The aim is to find, among 10 crystals of space group P4/mmm that contain oxygen, one with a transverse speed of sound of 2.676 km/s to within 0.040 km/s. I compute the transverse speed of sound for one candidate at a time using MACE-MPA-0+D3(BJ) in MACE. I start from the volume per atom values of the candidates, known from earlier calculations and collected in the following table.

| candidate | volume per atom (Å³) |
|---|---|
| Ba2InSbO6 | 14.717 |
| HfAl2PbO6 | 10.298 |
| CaHfAl2O6 | 9.768 |
| BaSr2Ti4PbO12 | 12.305 |
| Ba2ZrPbO6 | 15.624 |
| Ba3Hf2SnO9 | 14.547 |
| Sr6SnPbO2 | 26.704 |
| BaCaSn2O6 | 13.783 |
| Sr2ZrPbO6 | 14.954 |
| Ca2ZrPbO6 | 14.609 |

Earlier results for crystals of space group P4/mmm that contain oxygen show that those with a larger volume per atom mostly have a lower transverse speed of sound. I use this trend to guide the choice of the next candidate. I begin with Ba2ZrPbO6 and find a transverse speed of sound of 3.154 km/s. With the result above the target, I move to Sr6SnPbO2, whose volume per atom of 26.704 Å³ is larger. The calculation gives 2.651 km/s. This crystal matches the target of 2.676 km/s within the tolerance, so it is the one I was looking for. The search took two runs.